Among 13 crystals of two elements, we looked for a crystal whose minimum direct gap came to 4.94 eV, to within 0.10 eV, running SCAN in VASP for one candidate at a time. Before any of this, the crystal structures had been relaxed with rev-vdW-DF2. This was the mean atomic mass we already knew for each candidate:

| candidate | mean atomic mass (u) |
|---|---|
| WSe2 (P6_3/mmc) | 113.9 |
| SnSe (Pnma) | 98.8 |
| MoSe2 (R3m) | 84.6 |
| BN (P-6m2) | 12.4 |
| BrF3 (Cmc2_1) | 34.2 |
| MoO3 (Pnma) | 36.0 |
| MoTe2 (R3m) | 117.0 |
| WSe2 (R3m) | 113.9 |
| HfCl4 (P2/c) | 64.1 |
| BN (P6_3/mmc) | 12.4 |
| IF3 (Cmc2_1) | 46.0 |
| WS2 (R3m) | 82.7 |
| PbO (Pmn2_1) | 111.6 |

Among crystals of two elements, earlier results showed a higher mean atomic mass mostly going with a smaller minimum direct gap, and that guided which candidate we picked.

We started with HfCl4, which gave 4.33 eV.

Since the result was below the target, we moved to a lower mean atomic mass and took IF3 (46.0 u), which gave 2.18 eV.

IF3 broke the rule of thumb and moved away from the target, so more than mean atomic mass was at play. The search went on. With the result below the target, we chose BN (P-6m2), which had a lower mean atomic mass at 12.4 u, and got 4.96 eV.

This was the crystal we wanted, so we stopped there.